# Setting the mean nearest-neighbour distance of GaInN2 (P3m1) through adjustment of the biaxial strain in the (0001) plane

This section determines, by PBEsol calculations in Quantum ESPRESSO, the biaxial strain in the (0001) plane that brings the mean nearest-neighbour distance of GaInN2 (P3m1) to 2.0107 Å with a tolerance of 0.0010 Å. The set of permitted settings is limited to -1.2, 0, +1.2 and +2.4 %, and any run must use one of these.

A first calculation at 0 % returns 1.9929 Å. It is known that stretching a crystal usually moves its atoms apart. With the present value too low, the search therefore moves to +2.4 %, which returns 2.0100 Å. With this the target of 2.0107 Å is met to within tolerance, and no further runs are needed.